### Search among films with (010) faces for a target electron affinity

Calculations with RPBE in GPAW are made for one candidate at a time, to find which of 10 films with (010) faces has an electron affinity of 2.18 eV within 0.10 eV. All calculations were performed on structures relaxed with PBE.

The band gap of each candidate is known from earlier calculations and is listed below.

| candidate | crystal structure | film | band gap (eV) |
|---|---|---|---|
| ZrHfO4(010) | Pmmn | 7.2 Å | 3.64 |
| Ge3TeSeS(010) | Cm | 8.0 Å | 0.99 |
| SnSiO4(010) | Cmmm | 9.8 Å | 1.30 |
| SiO2(010) | Cc | 4.4 Å | 5.88 |
| Al2Ga2AsP3(010) | Cm | 5.9 Å | 1.15 |
| ZnSiN2(010) | Pna2_1 | 9.5 Å | 2.47 |
| Al5GaAs4P2(010) | Cm | 6.0 Å | 0.37 |
| Ga3AsP2(010) | Imm2 | 17.8 Å | 1.06 |
| HfO2(010) | P2_1/c | 10.4 Å | 1.68 |
| Ge2Sn2Te3Se(010) | Cm | 10.8 Å | 0.70 |

It is known from earlier results for films with (010) faces that the electron affinity is mostly smaller when the band gap is larger. The search is directed accordingly.

1. ZnSiN2(010) is calculated first and yields 3.48 eV.
2. Since the target has been exceeded, ZrHfO4(010) is chosen for its larger band gap of 3.64 eV, and it gives 2.18 eV.

This crystal matches the target of 2.18 eV, and the search is stopped.